The aim is to set the share of Sn replaced by Ni so that SnO (single layer) reaches a mean nearest-neighbour distance of 1.9751 Å, to within 0.0030 Å. Calculations with PET-OMat-S in UPET are used for this. We can only run the calculations at 0, 25, 50, 75 and 100 %.

The first run is at 25 %. It gives 2.0559 Å. The result lies above the target, and one run gives no direction. So we also run at 75 %, which gives 1.9816 Å.

The change was in the right direction but too small. At 100 %, further along, we get 1.9643 Å. The search ends without a match. Results for the neighbouring settings 75 % and 100 % bracket 1.9751 Å, but neither is close enough. We keep 75 %, which gives 1.9816 Å. A straight line between them meets the target near 84 %.